Determination of the biaxial strain in the (0001) plane at which HfSiC2 (P6_3mc) attains a specified volume per atom

A value of the biaxial strain in the (0001) plane is sought for which HfSiC2 (P6_3mc) has a volume per atom of 13.55 Å³, within 0.02 Å³. The volume per atom is calculated with PBE using Quantum ESPRESSO. Calculations are available only at the settings 0, +0.5, +1 and +1.5 %.

The initial run is carried out at 0 % and gives 13.26 Å³. The current value being too low, the next setting is taken on the side indicated by the fact that stretching a crystal usually gives it more volume. At +0.5 %, 13.36 Å³ is found. A straight line through the last two runs reaches the target at about +1.45 %. The nearest available setting, +1.5 %, gives 13.56 Å³. The target of 13.55 Å³ is thus reached within the tolerance, and the search ends here.

All runs are summarised in the following table, in chronological order.

```
strain (%)  volume per atom (Å³)
0                          13.26
0.5                        13.36
1.5                        13.56
```